Among 12 copper-doped crystals that contain antimony, a crystal is sought whose change in volume per atom equals 0.66 % to within 0.09 %. Candidates are calculated one after the other with PET-OMat-S in UPET 0.3.1.

The following table lists the distance to the site's neighbours of the candidates, taken from earlier calculations.

| candidate | crystal structure | defect | mean distance to neighbours (Å) |
|---|---|---|---|
| SrZn2Sb2 | P-3m1 | Cu-doped, cell of 30 atoms | 2.715 |
| CaZn2Sb2 | P-3m1 | Cu-doped, cell of 30 atoms | 2.707 |
| MnNiSb | half-Heusler | Cu-doped, cell of 24 atoms | 2.617 |
| PtSb2 | Pa-3 | Cu-doped, cell of 24 atoms | 2.702 |
| MgTiNi2Sb2 | I-42d | Cu-doped, cell of 24 atoms | 2.643 |
| LuNiSb | half-Heusler | Cu-doped, cell of 24 atoms | 2.752 |
| Zr2InPd2Sb | I-42d | Cu-doped, cell of 24 atoms | 2.736 |
| MnCoSb4 | P2/m | Cu-doped, cell of 24 atoms | 2.664 |
| NaZnSb | P4/nmm | Cu-doped, cell of 24 atoms | 2.761 |
| RuSb2 | Pnnm | Cu-doped, cell of 24 atoms | 2.691 |
| Mg3Sb2 | P-3m1 | Cu-doped, −1.5% biaxial strain in the (0001) plane, cell of 45 atoms | 2.710 |
| NiSbS | P2_13 | Cu-doped, cell of 24 atoms | 2.550 |

In earlier results for copper-doped crystals that contain antimony, the distance to the site's neighbours and the change in volume per atom mostly move in opposite directions: a larger distance to the site's neighbours goes with a smaller change in volume per atom. This is used to select candidates. For Cu-doped Mg3Sb2, the first candidate, the calculated change in volume per atom is 0.09 %. As the value falls short of the target, the next candidate is chosen with a smaller distance to the site's neighbours. This is Cu-doped MnCoSb4 (2.664 Å), which yields 1.14 %. A straight line through the last two results puts the target at a distance to the site's neighbours of about 2.685 Å. Of the remaining candidates, Cu-doped RuSb2 comes nearest (2.691 Å), and it gives 0.66 %. This crystal is therefore the one sought, and the search ends.